Among 11 crystals of two elements, the task is to identify a crystal whose maximum zone-centre phonon frequency without LO shift equals 321.9 cm⁻¹ within 20.0 cm⁻¹. Each candidate in turn is calculated with r2SCAN+SOC in the unnamed code. The table below lists the candidates together with their mean atomic mass, which is already known.

| candidate | structure | mean atomic mass (u) |
|---|---|---|
| ZrN | rock salt | 53 |
| NbZn2 | cubic Laves | 75 |
| InSb | zinc blende | 118 |
| InN | zinc blende | 64 |
| ScTe | rock salt | 86 |
| TiN | rock salt | 31 |
| InAs | zinc blende | 95 |
| TaBe2 | cubic Laves | 66 |
| Al2Mo | P6/mmm | 50 |
| GaN | wurtzite | 42 |
| HfO2 | P4_2/nmc | 70 |

The choice was guided by a trend seen in earlier results for crystals of two elements, namely that a higher mean atomic mass mostly comes with a lower maximum zone-centre phonon frequency without LO shift. Starting with InSb, the calculated maximum zone-centre phonon frequency without LO shift is 173.4 cm⁻¹. The value falls short of the target, and the search therefore moves to a lower mean atomic mass. For InAs, with a mean atomic mass of 95 u, the result is 209.7 cm⁻¹. As this is below the target, the next candidate is ScTe, whose mean atomic mass of 86 u is lower. Its calculation yields 199.3 cm⁻¹. The calculation for ScTe departs from the expected trend and moves away from the target. This indicates that other factors besides the mean atomic mass play a part. The search continues with the remaining candidates. With the result too low, HfO2 is chosen next for its lower mean atomic mass of 70 u. It gives 676.6 cm⁻¹. A straight line through the last two results puts the target at a mean atomic mass of about 82 u. Of the remaining candidates, NbZn2 comes nearest, with 75 u, and it gives 329.4 cm⁻¹. With this result the search is complete: this crystal is the one that was looked for, and it took five runs to find it.